# Tuning the maximum atomic spin moment of MgMn3Cd2Te6 (P4/mmm) by pressure

This section determines, by calculation with PBEsol in GPAW, the pressure that gives MgMn3Cd2Te6 (P4/mmm) a maximum atomic spin moment of 4.01 μB to within 0.01 μB. At settings other than 0, 1, 2 and 3 GPa, no runs could be done.

The first run, at 0 GPa, gives 4.12 μB. Since the search began at an end of the range and the result there is too high, only one side of the range is left to examine. The calculation at 2 GPa gives 4.05 μB. A linear estimate from the last two results places the target near 3.1 GPa. The run is made at 3 GPa, the closest available setting, and yields 4.01 μB. The value 4.01 μB, obtained at 3 GPa, meets the target after three runs.